The search covers 11 crystals of space group C2, with the aim of finding a density of 4.865 g/cm³ (tolerance 0.100 g/cm³). Candidates were calculated one after another with rev-vdW-DF2 in VASP.

Each candidate is listed below with its mean atomic mass, which was available before the search.

| candidate | mean atomic mass (u) |
|---|---|
| V2Sn3O8 | 45 |
| B2AsN | 28 |
| MnNiP2S6 | 37 |
| MnNiSb2S6 | 55 |
| VAgP2Se6 | 69 |
| MnH4SCl2O | 20 |
| Ti2MoSn2Se10 | 81 |
| NiSiP2Se6 | 62 |
| NiRhAs2Se6 | 79 |
| FeNiP2S6 | 37 |
| MnNiAs2S6 | 46 |

Earlier results for crystals of space group C2 show that those with a higher mean atomic mass mostly have a higher density. This trend guided the choice of candidates. The calculation for B2AsN, taken first, yields 3.185 g/cm³. Since the value falls short of the target, MnNiSb2S6 was taken next because of its higher mean atomic mass of 55 u. The result is 4.479 g/cm³. The linear estimate from the last two results is a mean atomic mass of about 63 u. The closest remaining candidate is NiSiP2Se6, with 62 u, and it yields 4.695 g/cm³. Connecting the last two results by a straight line gives a mean atomic mass of about 68 u for the target. The next candidate, VAgP2Se6 (69 u), gives 4.965 g/cm³. The result matches the target of 4.865 g/cm³ within the tolerance, so this is the crystal sought.